Finding a crystal with a given band gap among crystals that contain calcium

The search ran over 12 crystals that contain calcium, looking for a band gap of 4.342 eV within 0.200 eV. Candidates were calculated one after another with HSE06 in VASP. The structures we used had already been relaxed with PBE, a different method from the one used here.

This was the mean atomic mass we already knew for each candidate:

| candidate | mean atomic mass (u) |
|---|---|
| CaTiSO2 (P4/mmm) | 30.40 |
| CaPdF6 (R-3) | 32.56 |
| SrCaTeS (R3m) | 71.84 |
| Ca2MgCdF8 (Pmm2) | 30.74 |
| Ca2Hg2SbAs (P4mm) | 113.00 |
| CaIn2AsP (P6_3mc) | 75.12 |
| CaSc2ZrO6 (R3) | 31.72 |
| CaMgGe (half-Heusler) | 45.67 |
| Na2Ca2SbAs (Pmm2) | 53.80 |
| CaGaSnH (P3m1) | 57.38 |
| CaGaGeH (P3m1) | 45.86 |
| BaCaTi2O6 (Amm2) | 36.91 |

For crystals that contain calcium, earlier results suggested that when the mean atomic mass was higher, the band gap was mostly smaller. That steered the choice.

We picked Ca2MgCdF8 to start with, and it came out at 6.882 eV. To bring the value down, the next pick had a higher mean atomic mass. It was CaGaSnH, whose mean atomic mass was 57.38 u, and the result was 0.633 eV. Going by a straight line through the two latest results, we wanted a mean atomic mass near 41.57 u. That pointed to CaMgGe, with 45.67 u, which gave 1.099 eV. The value was too low. Next came CaSc2ZrO6, a crystal with a lower mean atomic mass (31.72 u), and it gave 6.078 eV. The linear estimate from the last two results gave a mean atomic mass of about 36.58 u for the target. Nearest among the rest was BaCaTi2O6, at 36.91 u, with a result of 3.685 eV. We drew a straight line through the last two points, which hit the target at a mean atomic mass of about 35.49 u. The closest remaining candidate was CaPdF6 (32.56 u), and it came out at 4.253 eV. That matched 4.342 eV, which made this the crystal we had been after.